The task is to find a share of Te replaced by Se for AlAgSiTe4 (I-4). At that share of Te replaced by Se, the lattice parameter c should be 11.1678 Å, within 0.0600 Å. Calculations with r2SCAN in the unnamed code answer this. The settings at which a calculation may be performed are restricted to 0, 25, 50, 75 and 100 %.

The first run is at 50 %. It gives 10.7381 Å. Too low so far. One point cannot show the trend. The next run is at 0 %, and it gives 11.4709 Å. A linear estimate puts the target near 21 %. The nearest setting available is 25 %. There the result is 11.1533 Å. The target is 11.1678 Å, and this is within the tolerance. We stop here.